The question is at which biaxial strain in the (0001) plane the density of In3AsPN (P3m1) comes to 5.04 g/cm³, within 0.02 g/cm³. It was answered by calculations with PBE using CP2K. Results can be obtained at 0, +1.5, +3 and +4.5 %, and at no other settings.

The calculation at 0 %, the first of the series, gave 5.35 g/cm³.

Because stretching a crystal usually lowers its density, a value that is too high indicates on which side the next setting should lie. Accordingly, +1.5 % was tried, with a result of 5.24 g/cm³.

A straight line through the last two runs reaches the target at about +4.2 %. The nearest available setting, +4.5 %, gave 5.03 g/cm³.

As this falls within the tolerance, no further settings were examined.